Searching among crystals of space group P4/m for a target density of states near the Fermi level

To find a crystal with a density of states near the Fermi level of 0.448 states/eV per atom, within 0.030 states/eV per atom, among 8 crystals of space group P4/m, the candidates are calculated successively with PBEsol in Quantum ESPRESSO. Earlier calculations provide the mean nearest-neighbour distance for every candidate, as given in the following table.

| candidate | mean nearest-neighbour distance (Å) |
|---|---|
| Al5NiRh4 | 2.54 |
| HfTi5Ga4 | 2.59 |
| Al5CoRh4 | 2.52 |
| Ta2In3 | 2.87 |
| Al5PtRh4 | 2.59 |
| HfTi5Sn4 | 2.75 |
| Ta2Al3 | 2.69 |
| Li2NbBiO6 | 2.07 |

Earlier results for crystals of space group P4/m show that those with a larger mean nearest-neighbour distance mostly have a higher density of states near the Fermi level, and this guides the choice of candidates.

The first candidate is Al5PtRh4, for which the density of states near the Fermi level comes out as 0.269 states/eV per atom.

This result is too low, so a crystal with a larger mean nearest-neighbour distance is taken next: Ta2Al3, with a mean nearest-neighbour distance of 2.69 Å. It gives 0.447 states/eV per atom.

This crystal is therefore the one sought, and the search ends.